The task is to find, among 11 crystals with the fcc structure, a crystal with a Drude plasma energy of 10.55 eV, give or take 0.20 eV. Calculations with PBE, carried out in Quantum ESPRESSO 7.5, are made for one candidate after another. The table below lists, for each candidate, the Fermi velocity obtained in earlier calculations.

```
candidate,mean Fermi velocity (×10⁵ m/s)
Sn,14.46
Pb,13.57
Fe,3.67
Ti,3.37
Li,7.93
Zr,4.78
Ag,13.88
Ru,6.63
Y,3.37
Cu,10.77
Ba,2.37
```

For crystals with the fcc structure, earlier results suggest that the Fermi velocity and the Drude plasma energy tend to rise together: a higher Fermi velocity mostly comes with a higher Drude plasma energy. This guides the choice of candidates.

The first candidate is Cu, and its Drude plasma energy comes out as 8.89 eV. Being below the target, the result points toward a higher Fermi velocity, so we calculate Ag (13.88 ×10⁵ m/s) and find 8.96 eV. That result is too low, so a crystal with a higher Fermi velocity comes next: Sn, whose Fermi velocity is 14.46 ×10⁵ m/s. It gives 10.49 eV. Because this result meets the target of 10.55 eV within the tolerance, this crystal is the one the search was after.